Search for a target ionisation energy among films that contain indium

We search 11 films that contain indium for an ionisation energy of 4.77 eV, allowing a tolerance of 0.02 eV. Each candidate is treated individually with Quantum ESPRESSO at the PBEsol level.

Earlier calculations provide the band gap for every candidate, as summarised in the following table.

| candidate | crystal structure | film | band gap (eV) |
|---|---|---|---|
| In2SbP(11-20) | R3m | 4.4 Å | 1.5 |
| GaIn2SbAs2(100) | Imm2 | 8.6 Å | 0.9 |
| Ga2InN3(10-10) | – | 8 Å, In at the surface | 0.3 |
| InBAsN(11-20) | R3m | 3.5 Å | 1.7 |
| AlInSbN(11-20) | P3m1 | 3.9 Å | 1.5 |
| AlGa2InSb4(11-20) | P3m1 | 11.0 Å | 0.8 |
| InTlS2(11-20) | P6_3/mmc | 7.7 Å | 1.4 |
| Ga4InSbAs4(11-20) | R3m | 4.1 Å | 1.4 |
| InP(110) | zinc blende | 10.4 Å | 1.0 |
| ScInN2(001) | I4_1/amd | 6.8 Å | 0.2 |
| GaIn4Sb3As2(11-20) | R3m | 4.4 Å | 1.2 |

Among films that contain indium, previous calculations indicate that a larger band gap generally accompanies a higher ionisation energy, and the selection is made accordingly. The first candidate is Ga4InSbAs4(11-20), with a calculated ionisation energy of 5.13 eV. With the result too high, GaIn2SbAs2(100) is selected for its smaller band gap (0.9 eV). Its calculated value is 4.86 eV. The linear estimate based on the preceding two results gives a band gap of roughly 0.7 eV. We therefore calculate AlGa2InSb4(11-20) (0.8 eV), the closest remaining candidate, and obtain 4.77 eV. Its result meets the target of 4.77 eV, so this is the crystal that was looked for.